## Search over pressure for a wanted density of CuAgCl2 (R-3m)

At which pressure would the density of CuAgCl2 (R-3m) come to 6.54 g/cm³, within 0.05 g/cm³? This was determined by PBEsol calculations in VASP 6.6.1. Only the settings 0, 4, 8, 12 and 16 GPa were available for the runs.

The first run, at 16 GPa, gave 6.73 g/cm³. Because pressure raises the density, a result that was too high indicated which side to search next. The workflow ran 12 GPa and obtained 6.52 g/cm³. This met the tolerance, and no further runs were needed. In total, two runs were made.